The question in this part is which of 12 crystals of space group P4/nmm has a density of 4.75 g/cm³, within 0.10 g/cm³, where the density is calculated for one candidate at a time with PBE+D3(BJ) in VASP. For each candidate, the mean atomic mass is already known, as shown in the table below.

| candidate | mean atomic mass (u) |
|---|---|
| Sb2Se | 107.5 |
| BiClO | 86.8 |
| WS3 | 70.0 |
| BaSnF4 | 55.3 |
| Bi2Te2O | 137.8 |
| ZnO | 40.7 |
| SrHI | 71.8 |
| YIO | 77.3 |
| Bi2S2O | 99.6 |
| Bi2Se2O | 118.4 |
| AgI | 117.4 |
| Sb2S2O | 64.7 |

Previous results for crystals of space group P4/nmm reveal a tendency for a higher mean atomic mass to accompany a higher density, and the candidates were chosen with this in mind. The first candidate is WS3, whose density comes out as 4.10 g/cm³. This is too low, so the next candidate should have a higher mean atomic mass: BiClO, with a mean atomic mass of 86.8 u, which gives 7.73 g/cm³. According to a straight line through the last two results, a mean atomic mass of about 73.0 u should meet the target. The closest of the remaining crystals is SrHI, with 71.8 u, which gives 4.74 g/cm³. This meets the target of 4.75 g/cm³ within the tolerance, so the search ends with this crystal after three runs.